## Adjusting the thickness of a film with (11-20) faces to reach a set maximum atomic spin moment in CrTe (NiAs type)

The aim was to find the thickness of a film with (11-20) faces for which CrTe (NiAs type) has a maximum atomic spin moment of 2.99 μB, to a tolerance of 0.02 μB. Calculations were carried out with LDA in VASP 6.6.1. The geometries were taken from earlier relaxations performed with PBEsol. Runs are available at 4, 6.1, 8.1 and 10.1 Å and at no other settings.

The search started at 6.1 Å, where the value obtained was 3.31 μB. As this exceeds the target and the direction of change was not yet known, we performed a further calculation at 10.1 Å, which yielded 3.35 μB.

Since the change was in the wrong direction, the next run was placed on the other side, at 4 Å, which yielded 3.00 μB. With this value inside the tolerance, the search was concluded.